In this section, the biaxial strain in the (0001) plane was sought at which the density of Cd7SeS6 (R3m) reached 4.748 g/cm³ to within 0.004 g/cm³. The runs were made with PBE in VASP 6.6.1. No settings other than -1.5, -1, -0.5 and 0 % could be used for the runs.

A first run was made at -1 %. It gave 4.774 g/cm³. Because stretching a crystal usually lowers its density, and the value up to this point was too high, -0.5 % was taken as the next setting. It yielded 4.746 g/cm³. With this value inside the tolerance, the search was complete after two runs.